# The biaxial strain in the (001) plane at which Mo4Te3Se2S3 (Pm) reaches a target mean nearest-neighbour distance

We search for the biaxial strain in the (001) plane that sets the mean nearest-neighbour distance of Mo4Te3Se2S3 (Pm) to 2.500 Å within 0.001 Å. Each run uses PBE+D3(BJ) in GPAW. Calculations are available only at 0, +1, +2 and +3 %.

The first run, at +3 %, gives 2.511 Å.

The result to date is too high. The next step follows from the fact that stretching a crystal usually moves its atoms apart. Setting +2 % gives 2.505 Å.

We draw a straight line through the last two results. It reaches the target at about +1.2 %. At +1 %, the nearest option, we obtain 2.499 Å.

With this result inside the tolerance, the search stops.